## Screening films that contain oxygen for a target band gap

We search 8 films that contain oxygen for one with a band gap of 3.7 eV, give or take 0.2 eV, running PBE in GPAW 26.7.0 for one candidate at a time. The table lists the mean nearest-neighbour distance of every candidate, taken from earlier calculations.

```
candidate,crystal structure,film,mean nearest-neighbour distance (Å)
Na2SO4(001),Fddd,15.6 Å,1.7469
VO2(010),Pnma,3.9 Å,1.7896
Cu2O(111),Pn-3m,12.5 Å,1.8695
CdO(110),zinc blende,5.5 Å,2.1256
IrO2(100),rutile,6.8 Å,1.9599
Mg4CdO5(010),Immm,8.8 Å,2.1431
TiVO4(100),Cmmm,9.8 Å,1.8731
CO2(100),P4_12_12,4.1 Å,1.2459
```

Within films that contain oxygen, earlier results show that a larger mean nearest-neighbour distance mostly means a smaller band gap. The search relies on this rule for these crystals only. First candidate: IrO2(100). Its band gap comes out at 0.0 eV. That is too low, so we move to a crystal with a smaller mean nearest-neighbour distance: CO2(100), at 1.2459 Å. It gives 4.8 eV. That is too high, so we move to a crystal with a larger mean nearest-neighbour distance: VO2(010), at 1.7896 Å. It gives 0.0 eV. Since the value is too low, we try Na2SO4(001), which has a smaller mean nearest-neighbour distance (1.7469 Å). Result: 4.7 eV. The search ends with no match after four runs. Judging by the results and the guiding rule, the wanted mean nearest-neighbour distance lies between 1.7469 Å and 1.7896 Å, but the untried candidates offer nothing there. The best result remains 4.7 eV for Na2SO4(001).